We search 12 crystals of two elements for a longitudinal speed of sound of 5.00 km/s. The tolerance is 0.20 km/s. Candidates are calculated one after the other with PET-MAD-S 1.6 in UPET. The known mean atomic masses of the candidates are as follows.

| candidate | mean atomic mass (u) |
|---|---|
| Ge3N4 (P6_3/m) | 39 |
| In2Pt (antifluorite) | 142 |
| TaC (P6_3/mmc) | 96 |
| Ge9Sn (R3m) | 77 |
| Au2S (Pn-3m) | 142 |
| ZnO (zinc blende) | 41 |
| WN (wurtzite) | 99 |
| SnAs (rock salt) | 97 |
| CaSe (rock salt) | 60 |
| YSi2 (P6/mmm) | 48 |
| ZnS (zinc blende) | 49 |
| SiO2 (rutile) | 20 |

Among crystals of two elements, those with a higher mean atomic mass mostly have a lower longitudinal speed of sound, according to earlier results. The search uses this trend.

The first candidate is Ge3N4. Its longitudinal speed of sound comes out at 7.53 km/s.

This is too high, so a crystal with a higher mean atomic mass is next: Ge9Sn, with 77 u. It gives 4.35 km/s.

A linear estimate from the last two results points to a mean atomic mass near 69 u. The closest remaining candidate is CaSe (60 u). Its result is 5.09 km/s.

The tolerance is met. The search is complete after three runs.